We are given 12 crystals of space group I4/mmm and need one with a mean nearest-neighbour distance of 2.929 Å, to within 0.030 Å. Candidates are calculated one by one using LDA in VASP 6.6.1.

The table gives the known mean atomic mass of the candidates.

```
candidate      mean atomic mass (u)
Ba2LiLaTi4O12                 40.20
Ba2Cu3Cl2O4                   54.56
Ba2GaInO4F2                   56.12
Y2SeO2                        57.76
Nd2CuO4                       59.43
Ca2CuCl2O2                    35.23
Zr2Zn                         82.61
Eu2TiO4                       59.40
Zr2Au                        126.47
Pb5SeS4                      124.32
LiPt8                        174.18
Ga2SeO2                       50.08
```

Here we rely on earlier results for crystals of space group I4/mmm, in which a higher mean atomic mass mostly goes together with a larger mean nearest-neighbour distance.

1. To start, we take Y2SeO2, which gives 2.395 Å.
2. Too low, then. Next is Pb5SeS4, whose mean atomic mass of 124.32 u is higher, and it yields 2.921 Å.

The search ends with Pb5SeS4 at 2.921 Å, after two runs.